Selecting among crystals of two elements by Fermi velocity

Calculations with LDA in SIESTA 5.4.2 determine the Fermi velocity of 11 crystals of two elements, one at a time, until one comes to 2.2 ×10⁵ m/s, within 0.2 ×10⁵ m/s. Earlier calculations give the volume per atom for every candidate, as listed below.

| candidate | structure | volume per atom (Å³) |
|---|---|---|
| AlAg3 | Fm-3m | 15.70 |
| FeNi | CsCl type | 10.69 |
| PdSb | NiAs type | 20.03 |
| NiCu | CsCl type | 10.44 |
| WMo | Cmmm | 15.33 |
| SnSe | NiAs type | 26.61 |
| Ti2C | R-3m | 12.58 |
| ScGe | rock salt | 19.72 |
| ZnCo | CsCl type | 10.92 |
| CoO | rock salt | 8.50 |
| PtIr | R-3m | 14.20 |

Earlier results for crystals of two elements show that those with a larger volume per atom mostly have a higher Fermi velocity. This trend guided the choice of candidates.

1. For CoO, the first candidate, the Fermi velocity comes out as 1.8 ×10⁵ m/s.
2. Since the value is below the target, FeNi is chosen for its larger volume per atom of 10.69 Å³. Its result is 2.5 ×10⁵ m/s.
3. A straight line through the last two points suggests a volume per atom of about 9.75 Å³, so NiCu, with 10.44 Å³, is next. It gives 2.2 ×10⁵ m/s.

After three runs, NiCu gives 2.2 ×10⁵ m/s, which meets the target of 2.2 ×10⁵ m/s.